### Screening crystals that contain nickel for a set value of density

This report tracks a search among 10 crystals that contain nickel for a density of 13.131 g/cm³ within 0.080 g/cm³, using PET-OMat-S in UPET 0.3.1, one candidate per run. For guidance, the table gives the mean atomic mass of every candidate, already known.

| candidate | structure | mean atomic mass (u) |
|---|---|---|
| Mn3Ni7PdPt | Pmmm | 73.10 |
| TiNiPt2Si4 | Pm | 76.13 |
| Mn4Co3Ni | P4/mmm | 56.91 |
| Fe4Ni7Pt5 | Cmm2 | 100.60 |
| VNi2Sb | Heusler | 72.52 |
| Co10NiCu | P3m1 | 59.30 |
| Co2NiRu | P4/mmm | 69.41 |
| FeNi3Si2 | Amm2 | 48.02 |
| InNi4Ge | P-6m2 | 70.37 |
| Ni3Sb | Fm-3m | 74.46 |

For crystals that contain nickel, earlier results link a higher mean atomic mass mostly to a higher density. The next candidate is chosen accordingly. Run 1, TiNiPt2Si4: 8.598 g/cm³. The value falls short, so we choose a higher mean atomic mass. Fe4Ni7Pt5, with 100.60 u, gives 13.118 g/cm³. This crystal is therefore the one looked for. Search complete after two runs.